### Determining the pressure needed for a given change in volume per atom of Pb3SeS2 (Immm)

This section shows how the pressure needed for a change in volume per atom of -3.944 % in Pb3SeS2 (Immm) can be found by calculation. We accept a deviation of 0.400 % and use MACE-MPA-0 in MACE 0.3.16. The available settings are limited to 2, 4, 6 and 8 GPa, and the answer must be sought among these.

We begin at 4 GPa and obtain -6.836 %. Because the value is too low and one run gives no sense of direction, we make a second run, at 2 GPa. This gives -3.757 %. This lies within the tolerance, and we stop the search at this point.